Search among crystals of two elements for a given maximum zone-centre phonon frequency without LO shift

Which of 9 crystals of two elements has a maximum zone-centre phonon frequency without LO shift within 30 cm⁻¹ of 193 cm⁻¹? Candidates are calculated one by one with SevenNet-l3i5 in SevenNet.

Known values of mean atomic mass for all candidates are listed here.

| candidate | mean atomic mass (u) |
|---|---|
| LiSi (Fd-3m) | 18 |
| YIn3 (Cu3Au type) | 108 |
| Ta4C5 (I4/m) | 87 |
| AlPb3 (P-6m2) | 162 |
| Co5Pd (P-6m2) | 67 |
| Si3N4 (P31c) | 20 |
| BeF2 (P3_121) | 16 |
| In4Cu (I4/mmm) | 105 |
| Nb2Se5 (I4/mmm) | 83 |

The candidates are crystals of two elements. For such crystals of two elements, earlier results link a higher mean atomic mass with a lower maximum zone-centre phonon frequency without LO shift in most cases. The choice relies on this link.

The search starts with LiSi, which gives 364 cm⁻¹. Above target. Next is Co5Pd, chosen for its higher mean atomic mass (67 u), with the result 309 cm⁻¹. The value exceeds the target, so the search moves to a higher mean atomic mass. Ta4C5, at 87 u, gives 689 cm⁻¹. The value for Ta4C5 went the wrong way, which shows that mean atomic mass does not fully determine the result. The search continues. Since the value is above the target, a crystal with a higher mean atomic mass is chosen next. This is AlPb3 (162 u), which gives 184 cm⁻¹. This crystal meets the target, which ends the search.